The task is to find, among 14 films that contain aluminium, a crystal whose work function is 4.76 eV within 0.03 eV. Calculations with LDA in the unnamed plane-wave code treat one candidate after another. Known from earlier work, the mean nearest-neighbour distance of each candidate is shown below.

```
candidate,crystal structure,film,mean nearest-neighbour distance (Å)
HfAl3(100),I4/mmm,7.9 Å,2.78
Mg2Al3Pb(11-20),–,"9 Å, Pb at the surface",2.81
Al2CoNi(110),P4/mmm,5.9 Å,2.39
Al3In2(111),–,"12 Å, In at the surface",2.84
AlNi3Ge2(100),–,"8 Å, Al at the surface",2.31
Ti4Al(10-10),–,"13 Å, Al at the surface",2.65
MgAl(11-20),–,"9 Å, Mg at the surface",2.84
Mg2Al3In(11-20),–,"9 Å, In at the surface",2.83
AlGaBiAs(11-20),R3m,6.3 Å,2.51
Al2InBSb4(11-20),R3m,6.3 Å,2.45
Al7Ga(11-20),R-3m,5.5 Å,2.75
Al3Sb2(111),–,"12 Å, Sb at the surface",2.85
Mn3Al3Ir2(0001),–,"8 Å, Al at the surface",2.44
Al2CoCu(010),Cmmm,9.8 Å,2.38
```

Among films that contain aluminium, a larger mean nearest-neighbour distance has mostly gone with a smaller work function in earlier results, and the search uses this.

The first candidate is Mg2Al3Pb(11-20), with a work function of 4.13 eV. The last value is too low. A smaller mean nearest-neighbour distance points to Al2InBSb4(11-20), at 2.45 Å, which gives 4.64 eV. A straight line through the last two results puts the target at a mean nearest-neighbour distance of about 2.37 Å. Of the remaining candidates, Al2CoCu(010) comes nearest, with 2.38 Å, and it gives 4.74 eV. This result lies within the tolerance, which identifies the crystal being searched for.